The aim of this search is to find which of 8 tungsten-doped crystals has a gap between filled and empty levels of 0.80 eV, within 0.10 eV. The gap between filled and empty levels is calculated with HSE06 in the unnamed plane-wave code for one candidate at a time. Earlier calculations provide the distance to the site's neighbours of each candidate, and the table below summarises them.

| candidate | crystal structure | defect | mean distance to neighbours (Å) |
|---|---|---|---|
| CaF2 | fluorite | W-doped, cell of 24 atoms | 2.421 |
| CuInS2 | I-42d | W-doped, cell of 40 atoms | 2.320 |
| GaCuSe2 | I-42d | W-doped, cell of 40 atoms | 2.432 |
| Cu2ZnSnSe4 | I-4 | W-doped, cell of 40 atoms | 2.436 |
| BaMoO4 | I4_1/a | W-doped, cell of 24 atoms | 1.775 |
| ZnS | P6_3mc | W-doped, cell of 48 atoms | 2.350 |
| HfSiO4 | I4_1/amd | W-doped, cell of 48 atoms | 1.866 |
| Si2N2O | Cmc2_1 | W-doped, cell of 60 atoms | 1.939 |

For tungsten-doped crystals, it is known from earlier results that the distance to the site's neighbours and the gap between filled and empty levels mostly move in opposite directions: those with a larger distance to the site's neighbours tend to have a smaller gap between filled and empty levels. This served as a guide in choosing.

As a starting point, W-doped CaF2 is calculated, giving a gap between filled and empty levels of 1.82 eV. With the result too high, W-doped Cu2ZnSnSe4 is chosen next for its larger distance to the site's neighbours of 2.436 Å. It gives 0.80 eV. This value meets the target within the tolerance, so this crystal is the one being looked for.